Among 8 crystals with the zinc-blende structure, we look for one whose lattice thermal conductivity at 300 K is 100.86 W/(m K), to within 4.00 W/(m K). Each candidate is calculated separately with PBEsol, using the unnamed plane-wave code. For reference, we list the transverse speed of sound of each candidate. These values come from earlier calculations.

| candidate | transverse speed of sound (km/s) |
|---|---|
| GaAs | 2.9 |
| GaP | 3.6 |
| CdTe | 1.6 |
| SiC | 7.6 |
| InSb | 1.9 |
| InP | 2.6 |
| CdS | 1.9 |
| AlAs | 3.3 |

Earlier results for crystals with the zinc-blende structure show that those with a higher transverse speed of sound mostly have a higher lattice thermal conductivity at 300 K. We use this to guide the choice of candidates.

1. Our starting candidate is CdS. Its lattice thermal conductivity at 300 K turns out to be 15.60 W/(m K).
2. This is too low, so we turn to a crystal with a higher transverse speed of sound: GaAs, whose transverse speed of sound is 2.9 km/s. It gives 37.65 W/(m K).
3. That lies below the target, so we look for a higher transverse speed of sound. The choice is AlAs, whose transverse speed of sound is 3.3 km/s, and the result is 73.41 W/(m K).
4. A linear estimate gives a transverse speed of sound of about 3.6 km/s. Among the remaining candidates, GaP comes closest at 3.6 km/s. It gives 103.08 W/(m K).

With this, the target of 100.86 W/(m K) is met, and the search among the crystals ends.